This section describes a search for the biaxial strain in the (100) plane that brings the volume per atom of SnSiO4 (Cmmm) to 10.096 Å³, within a tolerance of 0.020 Å³. All runs used CHGNet 0.3.0+D3(BJ) in the chgnet package. Runs could be performed only at -1.6, -0.8, 0, +0.8 and +1.6 %.

The search begins at 0 %, with a result of 9.984 Å³. At this point the value is too low. It is known that stretching a crystal usually gives it more volume. Following this, we chose +0.8 %, which gives 10.104 Å³. That result lies within the tolerance, so the search stops after two runs.